Problem: which of 8 crystals that contain potassium has a band gap of 4.0 eV, within 0.1 eV? We calculate the band gap one candidate at a time, with HSE06@PBE in GPAW 26.7.0. All crystal structures had been optimized with PBEsol before the calculations.

The table below gives the known mean atomic mass of every candidate.

```
candidate  structure  mean atomic mass (u)
Rb2KNaS6          Cm                  42.5
KBeSb         P6_3mc                  56.6
RbKSn2O3        R-3m                  58.6
Rb2KTaO8       I-42m                  43.2
KAgCl2            Cm                  54.5
KPbBr3          Amm2                  97.2
K2PtH4        I4/mmm                  39.6
KO          P6_3/mmc                  27.5
```

Among crystals that contain potassium, a higher mean atomic mass mostly goes with a smaller band gap. This is known from earlier results. It helps us choose the next candidate.

The first candidate is Rb2KNaS6. Its band gap comes out as 2.4 eV. Too low. Next comes KO, with a lower mean atomic mass of 27.5 u. It yields 4.3 eV. We draw a straight line through the last two results. It reaches the target near a mean atomic mass of 29.9 u. The closest candidate left is K2PtH4 (39.6 u), which gives 3.8 eV. Consider the range that the search rule and the earlier results allow. The wanted mean atomic mass lies between 27.5 u and 39.6 u. We check the untried candidates against this range. None of them falls inside it. The best result remains 3.8 eV, obtained for K2PtH4.